**Films with (001) faces screened by electron affinity**

The question is which of 12 films with (001) faces reaches an electron affinity of 3.69 eV to within 0.20 eV. Candidates are calculated one after another with PBEsol in VASP. For each candidate, the band gap is already available from previous calculations, as follows.

```
candidate         crystal structure                     film  band gap (eV)
ZnSb2O6(001)               P4_2/mnm                    4.7 Å           0.98
NaPF6(001)                    Fm-3m                    3.9 Å           7.17
PbF2(001)                P2_12_12_1                    8.0 Å           4.49
ZrTiO4(001)                    C2/m                    6.5 Å           3.60
Ta3In3Se4O8(001)                  –   8 Å, Se at the surface           0.34
CsSrBr3(001)                   Pnma                   16.2 Å           4.17
SiN2(001)                      Pa-3                   11.1 Å           3.29
ZnF2(001)                    rutile                    6.3 Å           3.74
TiO2(001)                      Pbcn                   12.2 Å           2.43
Sr3Zn2S5(001)                     –  15 Å, Zn at the surface           0.29
SrS(001)                          –  15 Å, Sr at the surface           2.30
HfSO(001)                     P2_13                   11.3 Å           2.08
```

Within films with (001) faces, the band gap and the electron affinity have so far tended to move in opposite directions, those with a larger band gap mostly having a smaller electron affinity. This informs the selection. The search starts with Sr3Zn2S5(001), which gives 6.24 eV. This is too high, so a crystal with a larger band gap is taken next: ZrTiO4(001), with 3.60 eV. It gives 4.84 eV. The result exceeds the target. The next candidate therefore has a larger band gap: CsSrBr3(001) (4.17 eV), which gives 2.36 eV. A straight line through the last two results puts the target at a band gap of about 3.86 eV. Of the remaining candidates, ZnF2(001) (3.74 eV) comes nearest, and it gives 4.31 eV. After four runs, the search was stopped. The selection rule, applied to the data collected, places the required band gap between 3.74 eV and 4.17 eV. No untried candidate lies within these bounds. Nearest result: ZnF2(001), with 4.31 eV.